### A screen of crystals that contain germanium by band gap

The goal was to find, among 14 crystals that contain germanium, a crystal with a band gap of 1.601 eV, give or take 0.080 eV. Candidates were calculated one by one with PBE in Quantum ESPRESSO. The structures used here had first been relaxed with PBEsol.

The known mean atomic mass of the candidates is shown in the following table.

| candidate | structure | mean atomic mass (u) |
|---|---|---|
| Hf3VSi4Ge4 | C222 | 82.4 |
| ZrTiGe2 | Pmmn | 71.1 |
| Cs2GePbI6 | Fm-3m | 130.7 |
| Ba3GeS4 | Pm-3m | 76.6 |
| Mn3Fe3GeSn | P-6m2 | 65.5 |
| TiGeO4 | P-4m2 | 30.7 |
| TiGeO4 | P-42_1m | 30.7 |
| Si7Ge | P-43m | 33.7 |
| Ni8SiGe3 | Imm2 | 59.6 |
| PdGe | P2_13 | 89.5 |
| Hf2GeN4 | P2_1/m | 69.4 |
| Ni5Ru3Si2Ge2 | P3m1 | 66.5 |
| HfGeO4 | Cmmm | 52.5 |
| ZrGe3O8 | Cmmm | 36.4 |

For crystals that contain germanium, earlier results suggested that a higher mean atomic mass usually meant a smaller band gap, so the search followed that lead.

The first candidate was Mn3Fe3GeSn, with a band gap of 0.000 eV. Too low, and the search moved to a lower mean atomic mass, choosing TiGeO4 (P-42_1m) (30.7 u), which gave 1.560 eV. This was the crystal in question, since its value lay within the tolerance of the target.